For 11 films with (001) faces, the surface energy is calculated successively with optB88-vdW in SIESTA 5.4.2 until one is found with a value of 0.48 J/m², within 0.06 J/m².

The mean nearest-neighbour distances of the candidates are known from previous calculations and are given below.

\begin{tabular}{lrrr}
\hline
candidate & crystal structure & film & mean nearest-neighbour distance (Å) \\
\hline
NiSi(001) & Pnma & 11.2 Å & 2.299 \\
FeRu(001) & Fd-3m & 3.7 Å & 2.444 \\
InN(001) & rock salt & 4.7 Å & 2.331 \\
Ag3Sn(001) & Pmmn & 10.5 Å & 2.929 \\
ScAg2(001) & I4/mmm & 13.5 Å & 2.925 \\
In(001) & I4/mmm & 13.7 Å & 3.370 \\
ZrO2(001) & I4\_1/amd & 5.3 Å & 2.089 \\
CdAg2(001) & Immm & 9.0 Å & 2.895 \\
CaCl2(001) & Pnnm & 6.2 Å & 2.647 \\
Ca2CuO3(001) & Immm & 6.0 Å & 2.109 \\
IrTe2(001) & C2/m & 9.0 Å & 2.638 \\
\hline
\end{tabular}

Earlier results for films with (001) faces show that those with a larger mean nearest-neighbour distance mostly have a lower surface energy, and this tendency guides the choice of candidates.

The search begins with CdAg2(001), for which the calculation gives 1.16 J/m². As the result is too high, In(001) is chosen next, its mean nearest-neighbour distance of 3.370 Å being larger. It produces 0.48 J/m². With this value the search is complete, as this crystal meets the requirement.